# Setting the mean nearest-neighbour distance of LuSi2 (P6/mmm) by varying the thickness of a film with (11-20) faces

The aim here is to find the thickness of a film with (11-20) faces at which the mean nearest-neighbour distance of LuSi2 (P6/mmm) comes to 2.562 Å, within 0.004 Å. Each step is a PET-OMat-S calculation run in UPET. Calculations are available only at 4.1, 6.1, 8.2 and 10.2 Å, so the answer has to be one of these settings.

A first calculation at 4.1 Å yields 2.625 Å. Too high at the outermost setting: the remaining candidates all lie on one side. Moving to 8.2 Å, we obtain 2.549 Å. The results at 4.1 Å and 8.2 Å bracket the target. A run at 6.1 Å, between them, yields 2.564 Å. Since this is within the tolerance of the target value, the search is complete after three runs.